Search over biaxial strain in the (001) plane for a target minimum direct gap in TaAlO4 (C2/c)

Sought here is the biaxial strain in the (001) plane that gives TaAlO4 (C2/c) a minimum direct gap of 5.358 eV within 0.005 eV. The values come from HSE06@PBE in GPAW. All crystal structures had been relaxed with PBEsol before these calculations. Sampling is restricted to 0, +0.75, +1.5 and +2.25 %, with nothing in between.

With 0 % as the starting point, the value is 5.330 eV. Too low: that was the outcome of the first run, made at the end of the available range. With the search now confined to one side, +1.5 % is tried next and gives 5.394 eV. A straight line through the last two runs reaches the target at about +0.66 %. The nearest available setting, +0.75 %, gives 5.361 eV. The target of 5.358 eV is met within the tolerance, and the search is complete after three runs.